Search over share of Te replaced by Se for a wanted lattice parameter a of CdTe (zinc blende)

What share of Te replaced by Se brings the lattice parameter a of CdTe (zinc blende) to 6.41 Å, within 0.02 Å? This was settled by calculations with PBE+D3(BJ), using CP2K 2026.2. The answer has to be looked for among 0, 25, 50, 75 and 100 %, since runs are possible at these settings only.

First, a run at 75 % was made, giving 6.25 Å. Too low a value was obtained, and one run does not show which way to go. A second run at 50 % gave 6.35 Å. A straight line through the last two runs reaches the target at about 35 %. The nearest available setting, 25 %, was run next and gave 6.45 Å. The target of 6.41 Å could not be met within the tolerance. It falls between the results for 25 % and 50 %, two neighbouring settings, and of these 25 % is closer, with 6.45 Å. Interpolating linearly between the two results places the target at about 35 %.